We had 8 point defects in crystals that contain phosphorus and wanted one with a change in volume per atom of 0.687 %, give or take 0.090 %. Each candidate took its own PBEsol calculation in VASP 6.6.1, one after the other. From earlier calculations we already had the distance to the site's neighbours of each candidate, listed below.

| candidate | crystal structure | defect | mean distance to neighbours (Å) |
|---|---|---|---|
| Al3Ga3InP7 | Cm | 16.7% Ge | 2.3787 |
| AlGa4AsP4 | R3m | Pb-doped, cell of 30 atoms | 2.6613 |
| Nb2AsP | Cm | 5.56% Hf | 2.6085 |
| Ga5InAs4P2 | P3m1 | Ge-doped, cell of 36 atoms | 2.5009 |
| Ga2In2Sb3P | R3m | 16.7% S | 2.4939 |
| AlGa3P4 | P-42m | 16.7% Si, +2.4% biaxial strain in the (001) plane | 2.3255 |
| Ga3InB2P6 | P3m1 | Ge-doped, cell of 36 atoms | 2.3364 |
| AlIn5P6 | P-4m2 | Zn-doped, cell of 48 atoms | 2.3892 |

The choice was guided by earlier results for point defects in crystals that contain phosphorus, where those with a larger distance to the site's neighbours mostly also had a larger change in volume per atom.

We started with Pb-doped AlGa4AsP4, which gave 2.953 %.

With the result above the target, we chose Ga2In2Sb3P with 16.7% S, which had a smaller distance to the site's neighbours at 2.4939 Å, and got -2.926 %.

From the last two results, a straight line gave about 2.5968 Å as the distance to the site's neighbours to aim for. Among the remaining crystals Nb2AsP with 5.56% Hf was closest, at 2.6085 Å, and it gave 0.639 %.

This was the crystal we wanted, so we stopped there.